The aim was to find the biaxial strain in the (0001) plane at which the volume per atom of TiNbAl2Ru4 (R-3m) came to 14.141 Å³, within 0.020 Å³. The runs used r2SCAN in the unnamed plane-wave code. Only a fixed set of settings was available for the simulations: -1, -0.5, 0, +0.5 and +1 %.

The initial run was made at 0 % and gave 14.212 Å³. The value so far was too high. Since stretching a crystal usually gives it more volume, the next run used −0.5 %, which gave 14.132 Å³. This matched 14.141 Å³ closely enough, and the search was complete. An interpolation between the runs put the exact value of 14.141 Å³ at about −0.444 %.